Which of 10 crystals of space group Cm that contain selenium has a longitudinal speed of sound of 2.957 km/s, within 0.050 km/s? Candidates are calculated one by one, using Stillinger-Weber in LAMMPS 22 Jul 2025. Earlier calculations give the following values of mean nearest-neighbour distance for the candidates.

```
candidate,mean nearest-neighbour distance (Å)
Hg5Se2S3,2.555
ZnCd4HgTe3Se3,2.636
Zn4HgSe2S3,2.401
Zn5CdSe3S3,2.395
Zn3HgSe4,2.473
Hg2SeS,2.562
Cd2SeS,2.552
Zn2Cd3Te2Se2S,2.540
Cd3HgTe2SeS,2.629
CdHg3Te3Se,2.717
```

Earlier results for crystals of space group Cm that contain selenium show that those with a larger mean nearest-neighbour distance mostly have a lower longitudinal speed of sound. This guides the choice of candidates. ZnCd4HgTe3Se3 was calculated first and gives 3.639 km/s. Being too high, this points towards a larger mean nearest-neighbour distance. The candidate CdHg3Te3Se, with a mean nearest-neighbour distance of 2.717 Å, gives 2.982 km/s. That identifies the crystal sought. The search is complete after two runs.